The question is which pressure brings the lattice parameter a of CoNi2RuSi8 (Cmmm) to 7.71 Å, within 0.01 Å. Calculations with PBE in VASP answer it. Runs are possible only at 0, 4, 8 and 12 GPa.

The search starts at 0 GPa. The result is 7.77 Å. So far the result is too high. Since pressure usually shortens the lattice parameters, the next setting is 8 GPa. It gave 7.65 Å. A straight line through the last two runs reaches the target near 4.0 GPa. The nearest available setting is 4 GPa. It gives 7.71 Å. This is close enough to 7.71 Å. The search is complete.